### Selecting from crystals that contain manganese by shear modulus

The candidates are 16 crystals that contain manganese. The goal is a shear modulus of 178.35 GPa, within 6.00 GPa. Each candidate is calculated separately with MACE-MPA-0 in MACE. For each candidate, the mean nearest-neighbour distance is already known from earlier calculations. The table shows these values.

| candidate | mean nearest-neighbour distance (Å) |
|---|---|
| Na2MnCoAs2 (P-4m2) | 2.60 |
| Mn6AlAuC2 (P4/mmm) | 2.11 |
| Na2Mn2BiAs (P4mm) | 2.80 |
| Mn2BeSeS2 (P3m1) | 2.27 |
| MnSnBi (Fmmm) | 2.90 |
| MnCdTeSe (I-4m2) | 2.67 |
| MnFeB2 (P2_1/m) | 1.95 |
| MnCoIrSi (F-43m) | 2.53 |
| CsMnF3 (cubic perovskite) | 2.39 |
| MnCoOsSi (F-43m) | 2.51 |
| MnFeNi3Pt3 (P-4m2) | 2.61 |
| Mn6Fe3Si2Ge (P-3m1) | 2.43 |
| Ti2MnAl2FePt2 (P-4m2) | 2.61 |
| Mn2TeS (P-6m2) | 2.66 |
| Mn3FeNi12 (Im-3m) | 2.51 |
| MnB2 (P6/mmm) | 1.88 |

Earlier results for crystals that contain manganese show that those with a larger mean nearest-neighbour distance mostly have a lower shear modulus. This guides the choice of candidates. The search starts with Ti2MnAl2FePt2. The result is 60.51 GPa. The value is too low. MnFeB2 is calculated next, because its mean nearest-neighbour distance of 1.95 Å is smaller. The result is 178.67 GPa. The sought crystal has been found. No further candidates are checked.